Among 8 crystals of three elements, we seek one whose volume per atom is 30.1 Å³, to within 0.4 Å³. Runs in VASP with r2SCAN+D3(BJ) give the volume per atom candidate by candidate.

The table gives the known mean atomic mass of each candidate.

```json
[
  {"candidate": "AlBP2", "structure": "P3m1", "mean atomic mass (u)": 25},
  {"candidate": "Al4PN3", "structure": "P-6m2", "mean atomic mass (u)": 23},
  {"candidate": "ZrMo3S8", "structure": "Imm2", "mean atomic mass (u)": 53},
  {"candidate": "As4Te3S3", "structure": "C2/m", "mean atomic mass (u)": 78},
  {"candidate": "B6PN5", "structure": "Amm2", "mean atomic mass (u)": 14},
  {"candidate": "Ta3MoSe8", "structure": "Imm2", "mean atomic mass (u)": 106},
  {"candidate": "Ga3InS4", "structure": "P3m1", "mean atomic mass (u)": 57},
  {"candidate": "In2TeSe", "structure": "P1", "mean atomic mass (u)": 109}
]
```

For crystals of three elements, earlier results link a higher mean atomic mass to a larger volume per atom in most cases. The search uses this to pick candidates.

The search begins with Ta3MoSe8, whose volume per atom is 21.8 Å³. The result stays under the target. The next candidate, In2TeSe, has a higher mean atomic mass (109 u) and gives 30.0 Å³. That is within the tolerance, so this crystal is the one sought. The search stops here.